**Strain along the line at right angles to a shortest lattice vector under uniaxial stress as a handle on the minimum direct gap of HfSe2 (single layer)**

We look for the strain along the line at right angles to a shortest lattice vector under uniaxial stress that gives HfSe2 (single layer) a minimum direct gap of 1.51 eV, within 0.01 eV, using PBE calculations in CP2K. Runs can only be set up at the following settings: 0, +0.8, +1.6 and +2.4 %.

A first calculation at 0 % yields 1.56 eV. Since the starting setting was an extreme one and its result came out too high, the search can only move in one direction. Trying +0.8 % gives 1.51 eV. With this, the result is within the tolerance and we stop after two runs.